There are 11 crystals of space group Cmme to choose from. The aim is a bulk modulus of 176 GPa, within 6 GPa. Candidates are calculated one after the other with PET-OMAD-S in UPET. The table below gives the mean nearest-neighbour distance of each candidate, taken from earlier calculations.

```
candidate  mean nearest-neighbour distance (Å)
NbMoSi4                                   2.62
ZrMoSi4                                   2.61
WMoSi4                                    2.59
YSc2AlN4                                  2.20
HfMoSi4                                   2.62
Mg3SbP                                    2.62
YSc2InN4                                  2.26
NbWSi4                                    2.63
Sc2GeTe4                                  2.89
Sc2GeS4                                   2.55
Hf4CN2                                    2.23
```

Earlier results suggest a rule that holds for crystals of space group Cmme. Where the mean nearest-neighbour distance is larger, the bulk modulus is mostly lower. We follow this rule in choosing candidates. The starting candidate is Hf4CN2. The value obtained is 211 GPa. This is too high. The next candidate should have a larger mean nearest-neighbour distance. We take YSc2InN4, with a mean nearest-neighbour distance of 2.26 Å. It gives 180 GPa. This is the crystal we were looking for.